A search for a target band gap of AlN (wurtzite) by adjusting the biaxial strain in the (10-10) plane

The aim is to find the biaxial strain in the (10-10) plane at which the band gap of AlN (wurtzite) reaches 4.128 eV, within 0.007 eV. Calculations with PW91 in GPAW are used to answer this. At settings other than -1, -0.5, 0, +0.5 and +1 %, no runs could be done.

The search begins at 0 %, and the result there is 4.067 eV.

Too low so far, and with only one run the direction is not known. A second run at -1 % gives 4.143 eV.

With the target between the values at -1 % and 0 %, the next setting is -0.5 %, which gives 4.107 eV.

The neighbouring settings -1 % and -0.5 % gave results on either side of 4.128 eV, but neither came within the tolerance. The closer of the two was -1 %, with 4.143 eV. A straight line between the two results reaches 4.128 eV at about -0.79 %.